The question here is at which share of Pb replaced by Sn the band gap of CsPbBr3 (cubic perovskite) reaches 1.523 eV, within 0.070 eV, and we answer it with r2SCAN calculations in the unnamed plane-wave code. The calculations can only be carried out at 0, 33.3, 66.7 and 100 %, so the answer has to come from among these settings.

The search begins at 66.7 %, where the value is 1.060 eV. This is too low, and a single run does not tell us which way to go, so a second run is made at 0 %. It gives 2.033 eV. The linear estimate from the last two runs is about 35 %. The closest setting we can use is 33.3 %, which yields 1.515 eV. This meets the tolerance, and the search is finished.